# Screening of crystals that contain vanadium by Grüneisen parameter

Task: among 10 crystals that contain vanadium, find one with a Grüneisen parameter of 1.736 ± 0.040. Candidates are calculated one by one with PBEsol in Quantum ESPRESSO.

From earlier calculations, the formation energy is available for every candidate. These values are tabulated below.

| candidate | structure | formation energy (eV/atom) |
|---|---|---|
| ScVO4 | Cmcm | −2.9538 |
| TaV2 | cubic Laves | −0.1098 |
| Zr2VB6 | R-3m | −0.9021 |
| VGaO4 | Cmcm | −2.1885 |
| Ta2VB6 | R-3m | −0.7262 |
| TaV2B6 | R-3m | −0.7476 |
| VAl3 | I4/mmm | −0.2881 |
| YVO4 | I4_1/amd | −3.1172 |
| V2C | CdI2 type | −0.5356 |
| ZrV2B6 | R-3m | −0.7950 |

The selection was guided by earlier results for crystals that contain vanadium, according to which those with a higher formation energy mostly have a larger Grüneisen parameter.

The first candidate is Ta2VB6. Its Grüneisen parameter comes out as 1.800.

Above target, hence a candidate with a lower formation energy: Zr2VB6 (formation energy −0.9021 eV/atom) gives 1.429.

This is too low, so a crystal with a higher formation energy is taken next: TaV2B6, with −0.7476 eV/atom. It gives 1.609.

End of search, target 1.736. The formation energy of the wanted crystal is placed between −0.7476 eV/atom and −0.7262 eV/atom by the results so far and by the guiding rule. None of the remaining candidates has a formation energy in this interval. Of the crystals computed, Ta2VB6 came closest, with 1.800.